Band gap as a selection criterion within crystals that contain gallium

Among 8 crystals that contain gallium, which has a band gap of 2.3 eV, within 0.1 eV? To find out, we calculated the band gap of one candidate at a time with HSE06 in VASP.

The following table lists the formation energy of each candidate, taken from earlier calculations.

```
candidate,structure,formation energy (eV/atom)
Al2GaCd3Sb3Te3,Cm,-0.40
Ga4Ge2SeS,I-4,-0.35
GaBAsP,R3m,-0.19
AlGaTeS2,Imm2,-0.84
GaIn3S6,P1,-0.67
Al3Ga2InP6,P3m1,-0.56
LaGaO3,cubic perovskite,-2.80
Ga2Au2TeS3,C2,-0.41
```

Earlier results for crystals that contain gallium show that those with a higher formation energy mostly have a smaller band gap. We use this to guide the choice of candidates.

A first calculation for AlGaTeS2 gives 2.9 eV.

The value lies above the target. A crystal with a higher formation energy is therefore next: Ga2Au2TeS3, whose formation energy is -0.41 eV/atom. It gives 1.6 eV.

The linear estimate based on the last two results is a formation energy of about -0.64 eV/atom. We therefore calculated GaIn3S6, whose formation energy of -0.67 eV/atom is the closest among those left, and obtained 2.3 eV.

This crystal is the one we were looking for, and the search ends here.